A screen of crystals that contain sulfur for a chosen effective hole mass

Among 9 crystals that contain sulfur, the workflow searches for one with an effective hole mass of 1.324 mₑ within 0.020 mₑ. The effective hole mass is obtained from HISS calculations in the unnamed plane-wave code, one candidate at a time. The calculations start from structures that were relaxed earlier with HSE06.

The following table gives the minimum direct gap of the candidates, as obtained in earlier calculations.

```
candidate,structure,minimum direct gap (eV)
GaAg2BS4,I-4,3.51
Zn2Cd2SeS3,R3m,2.62
SiS2,C222_1,4.29
Cd3Hg2SeS4,I-4m2,1.38
AgGaS2,P3m1,2.49
ZnAlPS,R3m,3.56
BeAg2SnS4,I-4,2.66
CdHg2Se2S,Cmc2_1,0.97
Ag2GeTeS2,Imm2,1.39
```

Among crystals that contain sulfur, a larger minimum direct gap has mostly gone with a larger effective hole mass in earlier results. This trend guides the choice of candidates.

Starting with Ag2GeTeS2, the calculated effective hole mass is 0.319 mₑ. To bring the value up, the next candidate should have a larger minimum direct gap. The choice is SiS2, at 4.29 eV, which gives 1.336 mₑ. The search is complete after two runs, because this crystal matches the target within the tolerance.